## Adjusting pressure to reach a target volume per atom in NiRuGe2 (Pmn2_1)

This entry records a search for the pressure at which NiRuGe2 (Pmn2_1) has a volume per atom of 13.1 Å³, to within 0.1 Å³. All runs use r2SCAN in VASP 6.6.1. Only the settings 0, 5, 10 and 15 GPa were available for the calculations.

The series began at 0 GPa, with a result of 14.1 Å³.

The present result is too high, and because pressure lowers the volume per atom, the appropriate side of the range is clear. The next run, at 10 GPa, returned 13.4 Å³.

A straight line through the last two runs reaches the target at about 14.3 GPa. The nearest available setting, 15 GPa, gave 13.1 Å³.

The target is reached at 15 GPa, with 13.1 Å³, after three runs.